We look for a crystal among 9 crystals of space group Cm with a band gap of 0.4 eV, to within 0.1 eV. Each run covers one candidate, with r2SCAN in the unnamed code. The crystal structures were relaxed beforehand with PBE. The mean atomic mass of each candidate is already known:

```
candidate    mean atomic mass (u)
Hf4TeSe2S5                   96.7
GaAlSb2                      85.1
Zn7HgSe2S6                   63.0
Lu2TaPO8                     57.5
ZnCd4Hg3Se8                 109.3
Mg2Al3InO8                   26.6
AlIn3B2P6                    48.2
Al2Ga3In3N8                  45.0
TaW5N6                       98.7
```

For crystals of space group Cm, earlier results link a higher mean atomic mass mostly to a smaller band gap. The next candidate is chosen accordingly.

TaW5N6 comes first and gives 0.0 eV. Below target. The next candidate, GaAlSb2, has a lower mean atomic mass of 85.1 u and gives 0.6 eV. A linear estimate from the last two results places the target near a mean atomic mass of 89.6 u. The closest remaining candidate is Hf4TeSe2S5, at 96.7 u, which gives 0.4 eV. With the target, 0.4 eV, met, this is the crystal sought. The search ends after three runs.